## Screening of crystals of space group C2/m for a chosen value of the effective electron mass

Which of 11 crystals of space group C2/m reaches an effective electron mass of 0.856 mₑ within 0.030 mₑ? I address this with PBE calculations in VASP, one candidate after another.

The band gap of each candidate is known from earlier calculations and is listed in the table below.

| candidate | band gap (eV) |
|---|---|
| Al2Ga2SiO8 | 3.16 |
| HgSiO3 | 0.40 |
| Mg6ZnGeSe8 | 0.64 |
| Ag2IBr | 0.78 |
| Zn2AlGaIn2O8 | 1.73 |
| WPb2O5 | 3.13 |
| KHf2BiO6 | 3.06 |
| CsRbLi4Cl6 | 5.18 |
| HfSiGe4N8 | 0.89 |
| NaAg4Br5 | 1.08 |
| KYC4 | 2.21 |

Earlier results for crystals of space group C2/m show that those with a larger band gap mostly have a larger effective electron mass. I use this trend to guide the choice of the next candidate.

The first candidate is HgSiO3, for which I obtain 0.200 mₑ. Too low. A crystal with a larger band gap comes next, namely KHf2BiO6 at 3.06 eV, which gives 1.367 mₑ. A linear estimate from the last two points gives a band gap of about 1.90 eV. I therefore calculate Zn2AlGaIn2O8, with 1.73 eV the closest remaining, and get 0.217 mₑ. The last two results, joined by a straight line, place the target at a band gap of roughly 2.47 eV. I take KYC4, whose band gap of 2.21 eV is closest, and obtain 0.777 mₑ. For a target of 0.856 mₑ, the results so far narrow the expected band gap to the interval from 2.21 eV to 3.06 eV. None of the untried candidates lies within this interval, and the search therefore ends without a hit. The best result, obtained for KYC4, was 0.777 mₑ.